Finding the biaxial strain in the (001) plane at which CrCuP2S6 (C2) reaches a target mean nearest-neighbour distance

For CrCuP2S6 (C2), which biaxial strain in the (001) plane brings the mean nearest-neighbour distance to 2.120 Å, within 0.001 Å? We calculate it with rev-vdW-DF2, using VASP. Any run has to use one of -3, -2, -1 and 0 %. Settings in between are not available.

The first calculation is at 0 %, and it gives 2.132 Å. The value so far is too high. Since stretching a crystal usually moves its atoms apart, the next setting to try is -1 %, and it gives 2.126 Å. A linear estimate through the last two runs points to about -2.0 %. We run the nearest setting, -2 %, and obtain 2.120 Å. That is within the tolerance, so the search stops here.